We search among 14 crystals with the Heusler structure that contain tin for one with a maximum atomic spin moment of 1.065 μB. A difference of 0.100 μB is allowed. Each candidate is calculated in turn with PBEsol in FLEUR.

For each candidate, earlier calculations provide the density of states near the Fermi level. The following table collects them.

```
candidate  DOS within 0.2 eV of the Fermi level (states/eV per atom)
VCo2Sn                                                         1.206
MnRu2Sn                                                        0.748
MnAu2Sn                                                        0.313
AlFe2Sn                                                        1.084
HfCo2Sn                                                        0.499
FeRh2Sn                                                        1.358
MnCoSn2                                                        1.490
MnNi2Sn                                                        0.659
CoNi2Sn                                                        1.454
MnAg2Sn                                                        0.332
FeOs2Sn                                                        0.882
MnRh2Sn                                                        0.500
CoAu2Sn                                                        1.154
FeRu2Sn                                                        0.642
```

The density of states near the Fermi level helps us here. In earlier results for crystals with the Heusler structure that contain tin, crystals with a higher density of states near the Fermi level mostly had a smaller maximum atomic spin moment. The first candidate is CoAu2Sn. Its maximum atomic spin moment comes out as 1.434 μB. The value is above the target. Next comes VCo2Sn, whose density of states near the Fermi level is higher at 1.206 states/eV per atom. The result is 1.004 μB. So this is the crystal we were looking for.